At which biaxial strain in the (0001) plane does the mean nearest-neighbour distance of Ti2NbCN2 (P-3m1) come to 2.113 Å, within 0.002 Å? Calculations with PBEsol in VASP 6.6.1 answer this. No values are stored for settings other than -4.5, -3, -1.5 and 0 %.

At 0 %, the starting run gives 2.139 Å. So far the result is too high, and stretching a crystal usually moves its atoms apart. This points to -1.5 % as the next setting. It gives 2.125 Å.

A straight line through the last two runs reaches the target at about -2.8 %. The nearest available setting is -3 %, which gives 2.113 Å. That result is close enough to 2.113 Å, and the search stops after three runs.

In the order in which they were made, the runs described above are as follows.

\begin{tabular}{lr}
\hline
strain (\%) & mean nearest-neighbour distance (Å) \\
\hline
0 & 2.139 \\
-1.5 & 2.125 \\
-3 & 2.113 \\
\hline
\end{tabular}